Question: what strain along [001] under uniaxial stress gives YNiSb (half-Heusler) a density of 7.44 g/cm³, within 0.01 g/cm³? Runs at several settings with LDA in GPAW answer it. The calculations are limited to -1.5, 0, +1.5 and +3 %, and no other settings are possible.

We start at 0 % and obtain 7.51 g/cm³.

Current value: too high. Because stretching a crystal usually lowers its density, the search moves toward +3 %. Result: 7.37 g/cm³.

The linear estimate from the last two runs is about +1.5 %. The nearest setting that can be used is +1.5 %. It gives 7.44 g/cm³.

With this, the target 7.44 g/cm³ is met within the tolerance. The search is complete.